Target: a band gap of 3.32 eV, within 0.20 eV. Candidates: 13 crystals of space group P3_121. Method: PBEsol in Quantum ESPRESSO 7.5, one calculation per candidate.

Each candidate's volume per atom is available from earlier work, summarised here:

```
candidate,volume per atom (Å³)
Se,23.996
AlPO4,13.143
BPO4,9.681
Te,31.742
Ga2O3,13.271
HfO2,24.162
GeO2,13.629
B2O3,9.075
GeS2,22.537
Al2O3,12.233
BSbO4,11.493
BaZnO2,16.610
CdF2,13.032
```

For crystals of space group P3_121, earlier data suggest the volume per atom and the band gap mostly move in opposite directions: a larger volume per atom usually means a smaller band gap. This steers the search. We start with Te. Its band gap comes out at 0.00 eV. Below target. Next is GeS2, chosen for its smaller volume per atom (22.537 Å³), and it gives 1.70 eV. Using a linear estimate, a volume per atom of about 13.765 Å³ should hit the target. The best match left is GeO2, with 13.629 Å³, and its result is 3.38 eV. That matches 3.32 eV closely enough, so this crystal is the one.